Search over biaxial strain in the (0001) plane for a chosen density of Ti2Ta3WN6 (P3)

This search sought the biaxial strain in the (0001) plane giving Ti2Ta3WN6 (P3) a density of 12.045 g/cm³, within 0.030 g/cm³. All runs used LDA with SIESTA. Runs were possible only at -1.2, 0, +1.2 and +2.4 %.

A first calculation at 0 % returned 11.809 g/cm³. The last value came out too low. As stretching a crystal usually lowers its density, the appropriate side was clear, and −1.2 % produced 12.033 g/cm³. The tolerance was met at this point, and the search for 12.045 g/cm³ was complete.